Screening crystals that contain bromine for a given formation energy

The aim of this search is a formation energy of 0.300 eV/atom within 0.050 eV/atom among 9 crystals that contain bromine. The formation energy of each candidate was calculated individually with rev-vdW-DF2 in Quantum ESPRESSO.

The volume per atom of each candidate is known from earlier calculations and is listed below.

| candidate | volume per atom (Å³) |
|---|---|
| BaGeBr4 (P4/nmm) | 31.59 |
| InAuBrCl (Amm2) | 25.09 |
| WPBr (P-6m2) | 18.41 |
| PdBrCl (Cc) | 25.37 |
| WAsBr (P-6m2) | 19.92 |
| PBr2 (P-1) | 30.66 |
| CdPb2Br6 (P3m1) | 33.07 |
| In2PBr (P-6m2) | 36.08 |
| WSbBr (P-6m2) | 22.25 |

Earlier results for crystals that contain bromine show that those with a larger volume per atom mostly have a lower formation energy. I used this to guide the choice of the next candidate. For the first candidate, In2PBr, the calculation gives -0.220 eV/atom. Since the result falls short of the target, the next candidate has a smaller volume per atom. I took PBr2 (30.66 Å³) and obtained -0.515 eV/atom. Against the rule of thumb, PBr2 moved the result away from the target. The volume per atom evidently does not determine the outcome alone, and the search continued. To raise the result, I turned to WSbBr, which has a smaller volume per atom of 22.25 Å³. Its result is 0.296 eV/atom. With this result, the crystal meets the target value 0.300 eV/atom, and no further candidates were needed.